Matching a target band gap within a set of crystals that contain arsenic

This page tracks a search through 15 crystals that contain arsenic for a band gap of 0.624 eV within 0.070 eV, with each candidate calculated separately in GPAW at the rSCAN level. These calculations start from structures that had already been relaxed with PBE. The following table lists the mean atomic mass of all candidates, which is already available.

```json
[
  {"candidate": "AlPtIrAs (Pmn2_1)", "mean atomic mass (u)": 122.30},
  {"candidate": "Al2Ga2Sb3As (Fmm2)", "mean atomic mass (u)": 79.20},
  {"candidate": "Al3As2P (P3m1)", "mean atomic mass (u)": 43.63},
  {"candidate": "K4Ag2AsP (Amm2)", "mean atomic mass (u)": 59.75},
  {"candidate": "Sb2AsP (P-4m2)", "mean atomic mass (u)": 87.35},
  {"candidate": "Ga2AsP (P-4m2)", "mean atomic mass (u)": 61.34},
  {"candidate": "Al3GaSbAs2P (Amm2)", "mean atomic mass (u)": 56.66},
  {"candidate": "Li4Zn3CdAs4 (P-43m)", "mean atomic mass (u)": 53.00},
  {"candidate": "AlInAs2 (P-4m2)", "mean atomic mass (u)": 72.91},
  {"candidate": "Al4As3P (Amm2)", "mean atomic mass (u)": 45.46},
  {"candidate": "Na5Sr2As3 (I4/mmm)", "mean atomic mass (u)": 51.50},
  {"candidate": "AlIn2As2P (Cm)", "mean atomic mass (u)": 72.91},
  {"candidate": "AlInSbAs (Pmm2)", "mean atomic mass (u)": 84.62},
  {"candidate": "Al4AsP3 (P-43m)", "mean atomic mass (u)": 34.47},
  {"candidate": "Cd2AsCl (P3m1)", "mean atomic mass (u)": 83.80}
]
```

Since earlier results for crystals that contain arsenic show that those with a higher mean atomic mass mostly have a smaller band gap, we let the mean atomic mass guide which candidate comes next.

The first candidate is Ga2AsP, and its band gap comes out as 1.296 eV. The target lies below this value. The next crystal should have a higher mean atomic mass, and AlInSbAs, at 84.62 u, is chosen. Its result is 0.390 eV. A straight line through the last two results puts the target at a mean atomic mass of about 78.61 u. Of the remaining candidates, Al2Ga2Sb3As comes nearest with 79.20 u, and it gives 0.557 eV. This crystal therefore fulfils the search, which ends after three runs.